Task: find the pressure at which the lattice parameter b of CoNiPt2Si4 (Pm) reaches 3.4714 Å, within 0.0020 Å. Each run calculates the lattice parameter b with MACE-MPA-0 in MACE 0.3.16. Runs are possible only at 0, 1.5, 3 and 6 GPa.

At 0 GPa, the first calculation gives 3.4821 Å.

With the value too high, the search moves toward 1.5 GPa because pressure usually shortens the lattice parameters. That run gives 3.4719 Å. This is within the tolerance, so the search ends.